The aim is to find, among 14 crystals of three elements, one with an effective electron mass of 3.218 mₑ ± 0.100 mₑ. Candidates are calculated one by one with LDA in CP2K 2026.2. The crystal structures were relaxed beforehand with PBEsol. The minimum direct gap of each candidate is known from earlier calculations:

```
candidate  structure  minimum direct gap (eV)
YScN2            R3m                     2.13
ScAlO3           R3c                     4.75
Ga3AlN4           Pm                     2.40
Zn4CdS5          R3m                     1.39
InAsO4        P3_121                     2.35
B3PN2             Cm                     1.70
YCuSe2        P2_1/c                     0.80
GaAlAs2       Pmc2_1                     0.89
Al4AsP3          R3m                     2.19
Al3In2As5       Imm2                     0.78
La2SO2         P-3m1                     3.31
FeAsS         P2_1/c                     0.91
AlGaO3            Cm                     3.21
Sc3In2N5      I4/mmm                     0.46
```

Among crystals of three elements, earlier results link a larger minimum direct gap to a larger effective electron mass in most cases. We use this to choose.

The search begins with GaAlAs2. The calculated effective electron mass is 0.071 mₑ. The value is below the target, so we pick a larger minimum direct gap. ScAlO3 has 4.75 eV and gives 3.199 mₑ. This crystal is the one that was looked for.